# Search over biaxial strain in the (010) plane for a target minimum direct gap in Ga2B3N5 (Cm)

For Ga2B3N5 (Cm), we vary the biaxial strain in the (010) plane until the minimum direct gap matches 5.111 eV within 0.020 eV. All runs use G0W0@r2SCAN in VASP. The geometries stem from an earlier relaxation at the HSE06 level. The available settings are limited to -1.5, -0.75, 0, +0.75 and +1.5 %.

A first run at 0 % gives a value of 5.177 eV. Since one run alone does not reveal the direction and the value is too high, we try +1.5 % next and obtain 5.003 eV. From a straight line through the two most recent runs, the target lies at roughly +0.57 %. At +0.75 %, the closest available setting, we find 5.103 eV. This lies within the tolerance of the target, and the search ends here.